The aim here is to find the strain along [010] under uniaxial stress at which Lu2ScAlO6 (C2/m) has a mean nearest-neighbour distance of 1.9710 Å, within 0.0006 Å. The calculations use r2SCAN in the unnamed code. The available runs cover -3, -1.5, 0, +1.5 and +3 %, and nothing in between or beyond.

The first run, at 0 %, gives 1.9729 Å. The value so far is too high. Since stretching a crystal usually moves its atoms apart, the next setting to try is -3 %, which gives 1.9670 Å. A straight line through the last two runs reaches the target at about -1.0 %. The nearest available setting is -1.5 %, which gives 1.9697 Å. Neither -1.5 % nor 0 % gives a result within the tolerance, although the target of 1.9710 Å lies between them and no setting sits in between. The best available is -1.5 %, which gives 1.9697 Å. Drawing a straight line between the two results, the target would be reached at roughly -0.9 %.

The table below lists every run from the text above, from first to last.

\begin{tabular}{lr}
\hline
strain (\%) & mean nearest-neighbour distance (Å) \\
\hline
0 & 1.9729 \\
-3 & 1.9670 \\
-1.5 & 1.9697 \\
\hline
\end{tabular}